At what share of Si replaced by Ge does the Poisson's ratio of VW2Si6 (C2/m) come to 0.189, within 0.002? I answered this with MACE-MPA-0 calculations in MACE. Because the available runs cover just 33.3, 50, 83.3 and 100 %, the question can only be answered to the resolution of these settings.

At 33.3 %, the first calculation gives 0.209. The first run used the setting at one end of the available range, and the value it gave was too high. This meant that only the settings on one side of it were left to try, so the next run used 83.3 %, which gave 0.184. The results at 33.3 % and 83.3 % are on either side of the target, so 50 % was chosen next. This gives 0.192. The search found no setting within the tolerance. The results for 50 % and 83.3 %, which are neighbours, lie on either side of the target of 0.189. Of these, 50 % is closer, with 0.192. By linear interpolation, the target would be reached at about 62 %.